This search asks which of 11 crystals of three elements has a longitudinal speed of sound of 6.0 km/s, within 0.2 km/s. We calculate the longitudinal speed of sound with PET-OMAD-S in UPET, one candidate at a time.

From earlier calculations, the volume per atom of every candidate is known:

```
candidate  structure  volume per atom (Å³)
GaCu6Sn         Pmm2                12.911
TiMoN2        P4/mmm                 9.572
In4Sb3As       P-43m                32.915
CsLiSe        P4/nmm                27.917
TiTa4Ru5      P4/mmm                15.186
Ge7Sn3Pb2         Cm                28.553
Zr2NbB6         R-3m                 9.701
CdGeAs2        I-42d                25.019
ZnGeAs2        I-42d                22.433
Ga5SbAs4        Imm2                23.785
TaNbP2          Imm2                15.511
```

Among crystals of three elements, a larger volume per atom mostly goes with a lower longitudinal speed of sound, according to earlier results. The search uses this to pick candidates. Ga5SbAs4 comes first and gives a longitudinal speed of sound of 4.5 km/s. Since the value is too low, we move to a smaller volume per atom and calculate TaNbP2 (15.511 Å³), which yields 6.0 km/s. With this result inside the tolerance, the search is complete.